Using PBEsol in the unnamed plane-wave code, we search for the shear strain ε_xy at which the shortest interatomic distance of Ca (fcc) equals 3.836 Å to within 0.004 Å. The calculations, however, can be carried out only at 0, +0.29, +0.57, +0.86, +1.14, +1.71 and +2 %, so any answer has to come from among these settings.

We begin at +0.29 %, where the calculation yields 3.847 Å. This is too high, and a single run does not tell us which way to move, so we make a second run at +0.86 %. It gives 3.825 Å. The straight line through the two most recent runs crosses the target at about +0.58 %. Taking the closest available setting, +0.57 %, we find 3.836 Å. Since this is within the tolerance of the target, the search ends at this point.